Using PBE in VASP 6.6.1, the pressure was adjusted from run to run to bring the band gap of ZrHfPb2O6 (P4/mmm) to 2.43 eV, within 0.01 eV. The available settings are limited to 0, 4, 8 and 16 GPa.

Starting at 0 GPa, the value obtained is 2.36 eV. An undershoot at the very first run, which used the outermost setting, leaves a single direction open. Moving one step in that direction, to 8 GPa, gives 2.47 eV.

A straight line through the last two runs reaches the target at about 5.1 GPa. The nearest available setting is 4 GPa, which gives 2.43 eV. The setting 4 GPa gives 2.43 eV, which is close enough to 2.43 eV. This concludes the search, after three runs.

The following table sets out each of these runs in turn, from first to last.

| pressure (GPa) | band gap (eV) |
|---|---|
| 0 | 2.36 |
| 8 | 2.47 |
| 4 | 2.43 |